Locating a target value of longitudinal speed of sound among crystals of 5 elements

We sought, among 12 crystals of 5 elements, a crystal with a longitudinal speed of sound of 4.4 km/s, within 0.1 km/s. The longitudinal speed of sound was calculated for one candidate at a time with MACE-MPA-0+D3(BJ) in MACE. The following table lists, for each candidate, the mean nearest-neighbour distance established in earlier calculations.

\begin{tabular}{lrr}
\hline
candidate & structure & mean nearest-neighbour distance (Å) \\
\hline
BaSrHfTiO6 & F-43m & 2.1672 \\
Ag2HgSiTe3Se & Cm & 2.5296 \\
MgGa2In2CdO8 & Pm & 2.0195 \\
MgZn5Hg2Te4S4 & P1 & 2.4630 \\
Lu2AlGaIn2N6 & Pm & 2.1861 \\
Zn2AlGaIn2O8 & C2/m & 1.9992 \\
Al3Ga3SbAs3P2 & P31m & 2.4210 \\
Sc8Al2GaInN12 & P-1 & 2.1684 \\
Y4Cu4Se3SO4 & I4mm & 2.3316 \\
Al2GaInCu4O8 & P2/m & 1.8936 \\
YAl2Ga4InN8 & Cm & 1.9490 \\
HfIn4Si2GeO14 & Cm & 1.8045 \\
\hline
\end{tabular}

Previous results for crystals of 5 elements show a general tendency for the longitudinal speed of sound to be lower when the mean nearest-neighbour distance is larger, and candidates were chosen with this in mind.

The first calculation, for MgZn5Hg2Te4S4, yields a longitudinal speed of sound of 3.4 km/s. The result is under the target, so we moved to Y4Cu4Se3SO4, a crystal with a smaller mean nearest-neighbour distance (2.3316 Å). Its value is 4.4 km/s. The target of 4.4 km/s is met by Y4Cu4Se3SO4, at 4.4 km/s, after two runs in total.